### Control of the mean nearest-neighbour distance of Sc3Al4GaN8 (Cm) by biaxial strain in the (010) plane

The target is a mean nearest-neighbour distance of 1.939 Å ± 0.002 Å for Sc3Al4GaN8 (Cm). The required biaxial strain in the (010) plane is found from MACE-MPA-0+D3(BJ) runs in MACE 0.3.16. Calculations are available only at -2, -1, 0, +1 and +2 %.

Starting at 0 % gives 1.930 Å.

The value is too low. Since stretching a crystal usually moves its atoms apart, the next setting is +2 %, which gives 1.947 Å.

From a straight line through the last two points, the target lies near +1.1 %. The run at +1 %, closest to it, yields 1.939 Å.

With this result within tolerance, the search for 1.939 Å ends.